# Effective electron mass screening across crystals that contain gallium

Calculations with LDA in VASP 6.6.1, done one candidate at a time, were used to find which of 10 crystals that contain gallium has an effective electron mass of 1.11 mₑ, within 0.04 mₑ. The structures had been relaxed with r2SCAN beforehand.

The table lists the band gap for each candidate, from previous calculations.

```
candidate	structure	band gap (eV)
GaCuW2O8	C2/c	0.81
ScGa5N6	P3m1	2.07
Ga2CdS4	Ama2	0.85
YGaIn2N4	Pm	0.62
ScGaCu2O4	Imm2	1.43
ZnGa2SnN4	I-42m	0.75
GaIn3Cd2S8	C2	0.82
Al4GaInN6	Cm	2.34
AlGa4As5	R3m	0.47
SrTiGa2O6	R32	1.88
```

The choice is guided by earlier results for crystals that contain gallium, where a larger band gap mostly came with a larger effective electron mass.

AlGa4As5 first: 0.03 mₑ. Too low, so next a crystal with a larger band gap: SrTiGa2O6 (1.88 eV), which gives 1.10 mₑ. Within tolerance: SrTiGa2O6 gives 1.10 mₑ. Total: two runs.